The question here concerns Cu (hcp): what biaxial strain in the (0001) plane brings its density to 9.077 g/cm³, give or take 0.020 g/cm³? Calculations with PBEsol, carried out in VASP, provide the answer. For this question we are restricted to runs at -2, -1, 0, +1 and +2 %.

The first run, at 0 %, gives 9.290 g/cm³. The result up to this point is too high. It is known that stretching a crystal usually lowers its density, so the setting has to be shifted accordingly, and with +1 % the calculation gives 9.173 g/cm³. From the last two points, a straight line hits the target at about +1.8 %. Running at +2 %, as close as the settings allow, yields 9.067 g/cm³. That is within the tolerance around the target of 9.077 g/cm³, which brings the search to an end.